Screening crystals that contain nitrogen by mean nearest-neighbour distance

Among 9 crystals that contain nitrogen, you look for a mean nearest-neighbour distance of 2.16 Å, with a tolerance of 0.01 Å. The calculations run one by one in VASP with PBE.

The mean atomic mass is known for all candidates and appears in the following table.

```
candidate            mean atomic mass (u)
Al2BN3 (P6_3mc)                     17.80
AlIn2SbN2 (Imm2)                    67.73
Hf2VN3 (I4/mmm)                     74.99
AlGa2SbAs2N2 (P3m1)                 58.26
Hf2NO (R-3m)                        96.75
Pd2NCl (P4_2)                       65.57
ZrCr3N4 (Cmmm)                      37.91
ScInN2 (R3m)                        46.95
Zr3Hf3WN7 (I4mm)                    77.93
```

Among crystals that contain nitrogen, those with a higher mean atomic mass mostly have a larger mean nearest-neighbour distance in earlier results, and this guides our choice.

You start with Hf2NO, which gives 2.25 Å. To bring the value down, you take Hf2VN3, with a lower mean atomic mass (74.99 u), and obtain 2.16 Å. The value is close enough to 2.16 Å, so this crystal is the answer.